Which biaxial strain in the (010) plane brings the volume per atom of AlGa4P5 (Imm2) to 20.41 Å³, give or take 0.02 Å³? The calculations below, done with PET-OMat-S in UPET, settle it. Settings other than -1.5, -1, -0.5 and 0 % could not be run, so only those values are covered.

A first run at 0 % yields 20.87 Å³. Here the physics helps: stretching a crystal usually gives it more volume. With the current value too high, the search moves to -1 %, giving 20.56 Å³. A straight line through the last two runs reaches the target at about -1.48 %. The nearest available setting is -1.5 %, which gives 20.42 Å³. With that, the target is met within tolerance and no further runs are needed.